Target mean nearest-neighbour distance for TiGeO4 (F-43m): a search over the pressure

To find the pressure for which the mean nearest-neighbour distance of TiGeO4 (F-43m) is 1.739 Å (within 0.002 Å), I ran a series of WC calculations in ABINIT. Only 0, 1.5, 3, 4.5 and 6 GPa can be used as settings.

At 0 GPa, the first calculation yields 1.748 Å. The value so far is too high. Since pressure usually brings the atoms closer together, I moved to 3 GPa, which gave 1.732 Å.

A straight line through the last two runs reaches the target at about 1.7 GPa. The nearest available setting is 1.5 GPa, which gives 1.740 Å. That is close enough to the target of 1.739 Å, and no further runs were needed.